**Bulk modulus of AlN (zinc blende) as a function of share of Al replaced by In**

The target is a bulk modulus of 142.3 GPa ± 4.0 GPa for AlN (zinc blende). The required share of Al replaced by In is found from r2SCAN runs in the unnamed code. The accessible settings are restricted to 0, 25, 50, 75 and 100 %.

Starting at 25 % gives 190.5 GPa. The result lies above the target. To find the direction, we calculate at 75 % and obtain 156.0 GPa. Linear estimation puts the target at about 95 %. The nearest setting available is 100 %, giving 139.8 GPa. This is within tolerance, and the search ends.